The shear strain between [100] and [001] at which TaAlRu2 (P4/mmm) has a mean nearest-neighbour distance of 2.6382 Å (tolerance 0.0010 Å) is determined from a series of PBEsol calculations with SIESTA. Calculations are available only at 0, +0.75, +1.5 and +2.25 %.

Starting at +2.25 %, the value obtained is 2.6320 Å.

The value from the first run, taken at the outermost setting, was too low. This left one side of the range open, and +1.5 % was tried next, with the result 2.6387 Å. The deviation from the target 2.6382 Å is within the tolerance, so the search stops here.